A target mean nearest-neighbour distance among crystals that contain tin

Which of 16 crystals that contain tin has a mean nearest-neighbour distance of 3.109 Å, within 0.040 Å? The mean nearest-neighbour distance is calculated with PBE in VASP, one candidate at a time. For each candidate, the mean atomic mass is already available:

| candidate | mean atomic mass (u) |
|---|---|
| AgAuSn2 (P-3m1) | 135.56 |
| WSn2 (P6_222) | 140.42 |
| HgSn2Te2Se (P-3m1) | 128.70 |
| BaSnTeO2 (P4/mmm) | 83.13 |
| Mg6AlSn (P-6m2) | 36.44 |
| Sn2Pb3SeS4 (Cm) | 106.62 |
| CaZrCu2Sn2 (R3m) | 82.64 |
| SiGeSnSe6 (Cc) | 77.03 |
| SnS2 (Pa-3) | 60.94 |
| Si2GeSnO8 (P2/m) | 31.29 |
| Cu2HgSnO4 (I-42m) | 63.80 |
| Sn3SeS2 (P-3m1) | 83.20 |
| In3Ag2AuSn2 (Pm) | 124.32 |
| CeSnO4 (I4_1/amd) | 53.80 |
| La3Sn (Cu3Au type) | 133.86 |
| Hf3GeSn2 (P-6m2) | 140.92 |

For crystals that contain tin, earlier results show that the mean nearest-neighbour distance is mostly larger where the mean atomic mass is higher. This helps in choosing which candidate to try. The first candidate is SnS2. Its mean nearest-neighbour distance comes out as 2.614 Å. The result is below the target. A crystal with a higher mean atomic mass is next, Sn2Pb3SeS4 at 106.62 u, and it gives 2.926 Å. A straight line through the last two results reaches the target at a mean atomic mass near 133.41 u. Next is La3Sn, closest at 133.86 u, which gives 3.567 Å. A straight line through the last two results puts the target at a mean atomic mass of about 114.40 u. Of the remaining candidates, In3Ag2AuSn2 comes nearest, with 124.32 u, and gives 2.834 Å. A linear estimate through the last two points gives a mean atomic mass of about 127.90 u. The nearest candidate still untried is HgSn2Te2Se, at 128.70 u, and it gives 3.079 Å. That matches the target of 3.109 Å, so this is the crystal sought. The search stops here.